Using the unnamed code at the HSE06 level, we search for the biaxial strain in the (0001) plane at which the volume per atom of GaIn3Sb2P2 (R3m) equals 29.704 Å³ within 0.080 Å³. The available runs are restricted to settings of 0, +1.2, +2.4 and +3.6 %.

An initial calculation at 0 % yields 28.669 Å³. The current value is too low. As stretching a crystal usually gives it more volume, the appropriate next setting is +1.2 %, for which the calculation returned 29.182 Å³. From a linear estimate through the last two points, the target is expected near +2.4 %. We therefore run at +2.4 %, the closest available setting, and obtain 29.702 Å³. The value thus meets the target of 29.704 Å³ within the stated tolerance, and the search ends here after three runs.